### Young's modulus of crystals that contain titanium: screening for a target value

A crystal with a Young's modulus of 136.1 GPa (tolerance 10.0 GPa) is sought among 13 crystals that contain titanium. Each candidate is calculated in turn, using PET-OMAD-S in UPET. Values of mean nearest-neighbour distance for the candidates are known from earlier calculations and are given in the following table.

| candidate | structure | mean nearest-neighbour distance (Å) |
|---|---|---|
| Ti3PtGe4 | Pm | 2.573 |
| Ti4B3C | Pm | 2.035 |
| Hf3TiAlSi3 | Pm | 2.555 |
| ZrHfTi2Si4Ge4 | C2 | 2.629 |
| Ti3Ta3Si4 | Amm2 | 2.495 |
| TiWO5 | Pmn2_1 | 1.810 |
| ZrTiGe2 | P4/mmm | 2.638 |
| TiVMo | Imma | 2.653 |
| HfTiB4 | Pmmm | 1.977 |
| TiTaC2 | P4/mmm | 2.180 |
| TiV2N | P4/nmm | 2.112 |
| LiTiAg2 | Heusler | 2.739 |
| TiW2CN2 | Amm2 | 2.149 |

In earlier results for crystals that contain titanium, the Young's modulus is mostly lower where the mean nearest-neighbour distance is larger. This was taken as a guide for the search among crystals that contain titanium.

First run, TiTaC2: Young's modulus 423.9 GPa.

Since the result is too high, TiVMo follows, its mean nearest-neighbour distance being larger at 2.653 Å. It gives 130.0 GPa.

This result meets the target of 136.1 GPa, so the crystal sought has been found, after two runs.